# Which biaxial strain in the (001) plane brings the density of NiPdSi2 (P2_1/m) to its target value

Using PET-MAD-S 1.6 in UPET, we searched for the biaxial strain in the (001) plane that brings the density of NiPdSi2 (P2_1/m) to 6.913 g/cm³, with a tolerance of 0.006 g/cm³. The calculations could only be carried out at -0.75, 0, +0.75 and +1.5 %, so the answer has to be read from these settings.

We began at 0 % and obtained 6.860 g/cm³.

The value obtained so far was too low, and since stretching a crystal usually lowers its density, the search moved to -0.75 %, which gave 6.911 g/cm³.

This brought the search to an end after two runs: the setting -0.75 % gives 6.911 g/cm³, as close to 6.913 g/cm³ as required.